The question here is which of 11 crystals of four elements has a longitudinal speed of sound of 6.080 km/s, within 0.100 km/s. We calculate the longitudinal speed of sound for one candidate at a time, using PBEsol in the unnamed code.

The table below gives the volume per atom for each candidate, taken from earlier calculations.

| candidate | structure | volume per atom (Å³) |
|---|---|---|
| Cs6Br3ClO | R-3c | 40.5 |
| Al3GaIn2P6 | P3m1 | 22.0 |
| Ti2GeSnO8 | Immm | 10.6 |
| HfTiSi2Ge2 | F222 | 15.6 |
| Ti4Pt4Si3Ge | P-43m | 16.8 |
| Al3AgAs2Se2 | P-4m2 | 23.5 |
| Al2Ga4Sb3As3 | P3m1 | 25.6 |
| Ba2NbInO6 | P4/mmm | 14.2 |
| AlGa3As2P2 | Pm | 21.4 |
| AlGaInAs3 | Cm | 24.4 |
| MgGa2TeSe3 | P1 | 26.6 |

In crystals of four elements, as earlier results show, the longitudinal speed of sound mostly decreases as the volume per atom becomes larger. This served as our guide in the search.

First we calculate Al2Ga4Sb3As3 and obtain 4.591 km/s.

Too low, so we move to a smaller volume per atom. The candidate Ti4Pt4Si3Ge has 16.8 Å³ and gives 5.402 km/s.

Since the value is too low, the next choice is Ba2NbInO6, with a smaller volume per atom of 14.2 Å³. Its result is 6.195 km/s.

A linear estimate from the last two results gives a volume per atom of about 14.6 Å³. The closest remaining candidate is HfTiSi2Ge2, at 15.6 Å³. It gives 5.991 km/s.

Since this crystal meets the target, we stop here.